For SrSnS3 (Pnma), we look for the strain along [100] under uniaxial stress at which the volume per atom comes to 23.10 Å³, allowing a deviation of 0.02 Å³. Each run uses PBE+D3(BJ) in CP2K. Calculations are available only at the following settings: 0, +1.5, +3 and +4.5 %.

At 0 %, the first result is 22.71 Å³. So far the result is too low. We know that stretching a crystal usually gives it more volume. Following that, the next run uses +1.5 % and yields 22.84 Å³. Drawing a straight line through the last two points gives an estimate of about +4.5 %. We run the nearest setting, +4.5 %, and get 23.10 Å³. Since this result is within the tolerance of the target, no further run is needed.